Using the strain along [11-20] under uniaxial stress to bring the minimum direct gap of Bi2Te2Se (R-3m) to a chosen value

What we set out to find was the strain along [11-20] under uniaxial stress that brought the minimum direct gap of Bi2Te2Se (R-3m) to 0.474 eV within 0.010 eV, using HSE06+D3 calculations in VASP. Only the settings 0, +1.5, +3 and +4.5 % are admissible for the calculations.

We opened with a run at 0 %. It returned 0.644 eV. That first run, at the outermost setting, gave a value that was too high. Nothing lay past it, so we went the other way to +3 %, and the result was 0.478 eV. This result was close enough to the target of 0.474 eV, and the search ended after two runs.